The question is which of 16 crystals that contain silver has a mean nearest-neighbour distance of 2.405 Å, within 0.030 Å. The mean nearest-neighbour distance is calculated for one candidate at a time with HISS in the unnamed plane-wave code.

The mean atomic mass is already known for every candidate and is listed below.

| candidate | structure | mean atomic mass (u) |
|---|---|---|
| NiAgO2 | R-3m | 50 |
| LaAgO2 | R-3m | 70 |
| Co2Cu2AgAuSn2 | Pmmm | 98 |
| CdAg2SnTe3S | Cc | 108 |
| LiGa2AgSe4 | I-4 | 71 |
| Ag5Pt3 | R-3m | 141 |
| Ag3P | ReO3 type | 89 |
| Ag2HgSnTe3S | Cc | 119 |
| KMnAgCl6 | P312 | 46 |
| ZnCuAgSnS4 | I-4 | 60 |
| CuAg2 | I4/mmm | 93 |
| AlGa2Ag3O6 | C2/m | 49 |
| In2Ag2SnSb | P-4m2 | 114 |
| AgPd3 | I4/mmm | 107 |
| InAgSe2 | R-3m | 95 |
| AgPt2 | I4/mmm | 166 |

Previous results on crystals that contain silver were used as a guide. For these, a higher mean atomic mass has mostly been accompanied by a larger mean nearest-neighbour distance.

Starting with Co2Cu2AgAuSn2, a value of 2.623 Å is found. Too high a value is obtained, so the search moves to a lower mean atomic mass. LaAgO2, at 70 u, gives 2.137 Å. Taking the last two results as a straight line, the target corresponds to a mean atomic mass of roughly 85 u. Ag3P (89 u) is the nearest remaining candidate, and 2.403 Å is obtained for it. This is therefore the crystal that was being looked for, with the target of 2.405 Å met within tolerance.